For MoN (WC type), I want the biaxial strain in the (0001) plane that puts the mean nearest-neighbour distance at 2.1714 Å, within 0.0009 Å. The runs use PBEsol in the unnamed plane-wave code. The available settings are 0, +0.8, +1.6 and +2.4 %, and I have no runs between them.

My first run is at 0 % and yields 2.1661 Å. So far the result is too low, and stretching a crystal usually moves its atoms apart. I therefore tried +0.8 % next and got 2.1713 Å. This falls within the tolerance, so I ended the search.